Calculations with MEAM in LAMMPS tell us at which strain along [001] under uniaxial stress the uniaxial stress of TiN (rock salt) equals -6.3 GPa within 1.0 GPa. The available runs use -2, -1, +1 and +2 %, and nothing lies in between.

The search begins at +1 %, which gives 5.8 GPa.

At this point the value is too high. The next run uses -2 %, because more stretching needs more tensile stress, and it gives -13.4 GPa.

Drawing a straight line through the last two results, we expect the target at about -0.9 %. The closest setting we can use is -1 %, which yields -6.4 GPa.

The run at -1 % gives -6.4 GPa, which meets the target of -6.3 GPa. The search takes three runs.